Finding the share of Sn replaced by Ge that gives SiSn (zinc blende) its wanted lattice parameter a

This search targets a lattice parameter a of 5.7302 Å, within 0.0200 Å, for SiSn (zinc blende). The variable is the share of Sn replaced by Ge, and PET-OMat-S calculations in UPET supply each value. We restrict the runs to 0, 25, 50, 75 and 100 %, and no intermediate settings are computed.

We begin at 50 % and obtain 5.8373 Å. The value lies above the target. One run alone does not reveal the direction, so we try 25 % next and obtain 5.9538 Å.

Drawing a straight line through the two latest results puts the target near 73 %. At 75 %, the closest setting on offer, the result is 5.7197 Å. This is within the tolerance of the target value, so the search ends.